Tuning the minimum direct gap of Hf2GeSnO8 (Cmmm) through the biaxial strain in the (001) plane

The question here is which biaxial strain in the (001) plane brings the minimum direct gap of Hf2GeSnO8 (Cmmm) to 2.541 eV within 0.004 eV. It is answered with SCAN calculations in VASP 6.6.1. Before these calculations, the structures were relaxed with a different method, PBEsol. The choice is limited to -0.5, 0, +0.5 and +1 %, because runs were possible only at these settings.

The search begins at +1 %, and the result there is 2.481 eV.

With the first run at the limit of the range and its value too low, only the settings on the far side were left to try. 0 % came next and gave 2.539 eV.

This meets the target within the tolerance, which ended the search.